Among 9 crystals that contain selenium, I looked for one with a minimum direct gap of 1.250 eV to within 0.100 eV, running HISS+SOC in the unnamed plane-wave code on one candidate after the other. Before these calculations, the structures had been relaxed with HSE06. The following list gives the mean atomic mass of each candidate, known in advance.

```
candidate            mean atomic mass (u)
MgSe (zinc blende)                   51.6
ScInSe2 (R3m)                        79.4
Ag2SnSeS2 (Cmc2_1)                   79.6
MgAg2GeSe2S2 (Fmm2)                  66.8
Bi2SeO6 (Ccce)                       65.9
ZnAg2GeSe2S2 (Fmm2)                  72.0
GaCdSbSe (R3m)                       95.7
CdAg2GeSe2S2 (Fmm2)                  77.9
Mg2ZnSe2S (Cmc2_1)                   50.7
```

For crystals that contain selenium, earlier results link a higher mean atomic mass to a smaller minimum direct gap in most cases. This is used to pick the next candidate.

1. Starting with Mg2ZnSe2S, the calculated minimum direct gap is 3.894 eV.
2. Too high. The next candidate is ScInSe2, whose mean atomic mass is higher at 79.4 u, and it gives 2.200 eV.
3. Linearly, the last two results point to a mean atomic mass near 95.5 u. The next candidate is GaCdSbSe, whose mean atomic mass of 95.7 u is nearest, and it gives 0.977 eV.
4. That is too low, so the next pick has a lower mean atomic mass: Ag2SnSeS2, with 79.6 u. It gives 1.572 eV.

After four runs, the search ends without a match. Going by the results so far and the rule that guided the search, the crystal we want should have a mean atomic mass between 79.6 u and 95.7 u, but none of the untried candidates falls in that window. The closest result was that of GaCdSbSe, at 0.977 eV.